## The search for a specified electron affinity among single layers

The task is to find, among 10 single layers, a crystal whose electron affinity is 3.39 eV, with a tolerance of 0.06 eV. Each candidate is calculated in turn using HSE06 in VASP. All structures had first been relaxed with PBEsol, and the calculations were then done on them. The table below lists the band gap of each candidate, taken from earlier calculations.

```
candidate	band gap (eV)
CuCl	3.27
AsCl3	3.89
AgBr	3.09
AlB3N4	5.10
AuBr	1.39
GeSnSb4Te4Se4	0.51
CrPS4	2.16
HfPtSe2S2	1.19
Na2ReI6	2.38
CuBr	3.25
```

The choice is guided by earlier results for single layers, in which those with a larger band gap mostly have a smaller electron affinity. First, CrPS4 is calculated, giving 4.43 eV. The result is above the target. We therefore move to a larger band gap and take CuCl (3.27 eV), which gives 3.43 eV. This crystal is therefore the one we were looking for, and no further candidates need checking.